## Selecting from crystals that contain copper by Debye temperature

The task is to find, among 9 crystals that contain copper, one whose Debye temperature is 311.30 K to within 6.00 K. Each candidate is calculated in turn with PBE in GPAW. We do know one thing in advance: the mean atomic mass of each candidate, listed below.

```
candidate,structure,mean atomic mass (u)
CuIr,P4/mmm,127.88
AlNiCu2,P2/m,53.19
MnCu3,Cu3Au type,61.39
Al3Cu,Cmmm,36.12
YZn2Cu,Heusler,70.80
CuSnPF,P4/mmm,58.06
ScCuTe2,P3m1,90.93
CuRh,P4/mmm,83.23
NbCu3S4,P-43m,51.47
```

We can use what is known about crystals that contain copper. In earlier results, those with a higher mean atomic mass mostly had a lower Debye temperature, and we choose the next candidate accordingly.

1. The search starts at Al3Cu, and the Debye temperature we obtain is 427.88 K.
2. Since we are above the target, we move to a higher mean atomic mass. The candidate is CuRh (83.23 u), and it gives 323.29 K.
3. From the last two results, a straight line suggests a mean atomic mass of roughly 88.63 u. Among the candidates still open, ScCuTe2 is closest with 90.93 u. It gives 224.27 K.

After three runs, the search ends without a match. The results so far, together with the rule that guided the search, place the wanted crystal at a mean atomic mass between 83.23 u and 90.93 u, but none of the untried candidates falls in that range. The closest result was that of CuRh, at 323.29 K.